### Screening of crystals of space group P-6m2 for a target effective electron mass

Among 10 crystals of space group P-6m2, the aim was to find one with an effective electron mass of 1.00 mₑ within 0.03 mₑ. The effective electron mass was calculated for one candidate at a time with PBE in CP2K. The minimum direct gap of each candidate, known from earlier calculations, is listed below.

| candidate | minimum direct gap (eV) |
|---|---|
| HfGaN2F | 1.58 |
| HfInN2F | 0.62 |
| CaZnO2 | 1.10 |
| Sc3InN4 | 1.19 |
| La2ScAlO6 | 3.28 |
| HfAlN2F | 1.96 |
| BaCaO2 | 2.80 |
| Tl3I2Br | 2.03 |
| Y2Te2Se | 1.41 |
| GaAlN2 | 1.62 |

For crystals of space group P-6m2, previous results indicated that a larger minimum direct gap was mostly accompanied by a larger effective electron mass. This trend was used to choose the next candidate. The initial candidate, HfGaN2F, gave an effective electron mass of 0.21 mₑ. Since the value fell short of the target, the next candidate had a larger minimum direct gap. This was BaCaO2 (2.80 eV), which gave 0.63 mₑ. The result was too low, so a crystal with a larger minimum direct gap was chosen next: La2ScAlO6, with a minimum direct gap of 3.28 eV. It gave 1.02 mₑ. This crystal was therefore the one sought, and the search ended.